For HfSe2 (P6_3/mmc), the number of layers that brings the ionisation energy to 6.05 eV within 0.03 eV was sought through calculations with PBE+D3(BJ) in VASP. Results can be obtained at 1, 2, 3 and 4 layers, and at no other settings.

At 3 layers, the first calculation yielded 5.88 eV. As the value was too low and the direction of change was not yet known, a second run was made at 4 layers. It gave 5.74 eV. The last step went in the wrong direction, so the next run was made on the other side, at 1 layer. It gave 6.33 eV. Since the target falls between the values obtained at 1 layer and 3 layers, the next run was placed at 2 layers, giving 6.07 eV. The target of 6.05 eV was thus met within the tolerance, and no further runs were made.